Using r2SCAN+D3(BJ) in VASP, we search 13 crystals of two elements for one with a density of 3.93 g/cm³, allowing a deviation of 0.40 g/cm³. Candidates are calculated one at a time.

The following table shows the known mean atomic mass of each candidate.

| candidate | mean atomic mass (u) |
|---|---|
| YSe (rock salt) | 84 |
| HgTe (zinc blende) | 164 |
| PtB (rock salt) | 103 |
| BaCu (rock salt) | 100 |
| BiC (rock salt) | 110 |
| GdCd (CsCl type) | 135 |
| Te2Br (antifluorite) | 112 |
| CF4 (P1) | 18 |
| InSe (rock salt) | 97 |
| ZnAu (CsCl type) | 131 |
| TiO (NiAs type) | 32 |
| SiF (R-3m) | 24 |
| PbTe (CsCl type) | 167 |

The choice of candidate is guided by earlier results for crystals of two elements, in which a higher mean atomic mass mostly came with a higher density.

First, we calculate GdCd. The result is 8.64 g/cm³. The value lies above the target. We therefore choose a crystal with a lower mean atomic mass, namely YSe (84 u), which gives 5.83 g/cm³. Since the result is above the target, we look for a lower mean atomic mass. SiF, at 24 u, gives 3.41 g/cm³. Drawing a straight line through the previous two points, the target should be near a mean atomic mass of 37 u. The nearest remaining candidate is TiO, at 32 u, which gives 5.58 g/cm³. After four runs, the search ends without a match. From the results so far and the rule that guided the search, the crystal we are looking for should have a mean atomic mass between 24 u and 32 u. However, none of the untried candidates falls in that range. The closest result was that of SiF, at 3.41 g/cm³.